The search covers 12 crystals that contain nickel. For each candidate, VASP calculates the density with PBEsol. The target is 12.662 g/cm³, with a tolerance of 0.300 g/cm³.

The table below gives the known mean atomic mass of each candidate.

\begin{tabular}{lr}
\hline
candidate & mean atomic mass (u) \\
\hline
Co3NiSi8 (I4/mmm) & 38.35 \\
Ni4Pt (C2/m) & 85.97 \\
NbAlNiRu (P4mm) & 69.91 \\
Al2Co2NiPt (P-4m2) & 70.93 \\
KNaNiF4 (I4mm) & 28.11 \\
CoNiIrSi6 (I4mm) & 53.15 \\
NiPd (P-3m1) & 82.56 \\
NdNiO3 (cubic perovskite) & 50.19 \\
NiAu (R-3m) & 127.83 \\
CoNiCu (Imm2) & 60.39 \\
InNi2SbO6 (R3) & 45.00 \\
Al4Ni3Cu (R-3m) & 43.44 \\
\hline
\end{tabular}

Among crystals that contain nickel, a higher mean atomic mass mostly goes with a higher density. The search uses this to choose the next candidate. The search starts with KNaNiF4. The result is 3.376 g/cm³. This result is too low. The next candidate therefore has a higher mean atomic mass. It is Ni4Pt, with a mean atomic mass of 85.97 u. Its result is 12.465 g/cm³. This is the crystal the search was looking for. It was found after two runs.